## Finding the biaxial strain in the (001) plane that gives ZrTiCrN3 (Imm2) a chosen mean nearest-neighbour distance

This section searches for the biaxial strain in the (001) plane that brings the mean nearest-neighbour distance of ZrTiCrN3 (Imm2) to 2.095 Å, to within 0.001 Å, using MACE-MPA-0 calculations in MACE. The choice is limited to -0.5, 0, +0.5 and +1 %, since these are the only settings at which runs can be made.

The first run, at 0 %, gives 2.090 Å.
Here the value is too low, and stretching a crystal usually moves its atoms apart. This points to +0.5 % as the next setting, which yields 2.095 Å.
This is within the tolerance of the target, so the search ends after two runs.